Using HSE06@PBE in GPAW, we search for the biaxial strain in the (0001) plane at which the minimum direct gap of MgZnSeS (P3m1) equals 2.56 eV to within 0.01 eV. Before these calculations were made, the crystal structures had been relaxed with a different method, PBE. In answering this, we are restricted to the settings at which a run can be made, namely -1.5, 0, +1.5 and +3 %.

The search opens with a run at 0 %, which gives 2.60 eV. The value is above the target, but from one run alone we cannot tell in which direction to go. A second run at +3 % gives 2.48 eV.

A linear estimate from the last two runs places the target near +1.0 %. The nearest setting we can use is +1.5 %, and there the calculation gives 2.56 eV. This meets the target of 2.56 eV within the tolerance, which brings the search to an end.